The question is at which strain along [010] under uniaxial stress the transverse strain of Ti3Co2Si3 (Cmcm) reaches 0.412 %, within 0.070 %. I answered it with PBEsol calculations in VASP 6.6.1. For this one, runs can be done at -2.4, -1.2, +1.2 and +2.4 % and nowhere in between.

The run at -2.4 % is the starting point, and it yields 0.762 %. At this point the result is too high. The physics helps here: a crystal that is stretched in one direction usually shrinks across it. So +1.2 % is the sensible next step, and it returns -0.360 %. Drawing a straight line through the last two points puts the target near -1.3 %. The closest setting I can use is -1.2 %, and it gives 0.372 %. The result is within the tolerance around the target, which ends the search after three runs.